**Biaxial strain in its plane as a control on the film height of HgPbSe2 (single layer)**

I sought the biaxial strain in its plane at which the film height of HgPbSe2 (single layer) comes to 4.986 Å with a tolerance of 0.010 Å, running LDA calculations in GPAW at several settings. Calculations are available only at the following settings: -1.5, -0.75, 0, +0.75 and +1.5 %.

A first calculation at +1.5 % yields 4.932 Å. I began at one end of the range of settings, and the result there was too low. All remaining candidates lie on the opposite side, so the second run uses 0 %. It gives 5.034 Å.

Drawing a straight line through the two most recent points, I expect the target at about +0.71 %. The nearest setting I can use is +0.75 %, giving 4.981 Å. The result falls within the tolerance, and three runs were enough to reach it.

Every run mentioned above is listed in the next table, in the sequence in which I carried them out.

| strain (%) | height (Å) |
|---|---|
| 1.5 | 4.932 |
| 0 | 5.034 |
| 0.75 | 4.981 |